Task: search 12 crystals of space group Cmmm for a volume per atom of 19.596 Å³ within 0.800 Å³, running LDA in the unnamed plane-wave code for one candidate at a time.

Known beforehand is the mean atomic mass of every candidate:

\begin{tabular}{lr}
\hline
candidate & mean atomic mass (u) \\
\hline
ScTaO4 & 48.32 \\
NbSbO4 & 46.44 \\
ZrGe3O8 & 36.43 \\
Al3Ni5 & 46.80 \\
NbSbTe4 & 120.84 \\
ZnGa2As2 & 70.93 \\
GeSnO4 & 42.56 \\
Al2NiCu & 44.05 \\
AlAu & 111.98 \\
Te & 127.60 \\
NbSbSe4 & 88.43 \\
NbSbS4 & 57.15 \\
\hline
\end{tabular}

Earlier results for crystals of space group Cmmm show mean atomic mass and volume per atom mostly rising together: a higher mean atomic mass, a larger volume per atom. The next candidate is chosen accordingly. First, NbSbSe4. Its volume per atom comes out as 25.594 Å³. The result is above the target, so we move to a lower mean atomic mass and take NbSbS4, at 57.15 u. Result: 22.004 Å³. Too high, so the next pick has a lower mean atomic mass: Al3Ni5, 46.80 u, giving 10.951 Å³. A linear estimate places the target at about 54.90 u in mean atomic mass. Of the remaining crystals, ScTaO4 (48.32 u) is nearest. Result: 11.483 Å³. After four runs, the search for 19.596 Å³ stops without a match. The results and the search rule require a mean atomic mass between 48.32 u and 57.15 u, and none of the remaining candidates lies in that interval. The nearest value found was 22.004 Å³, for NbSbS4.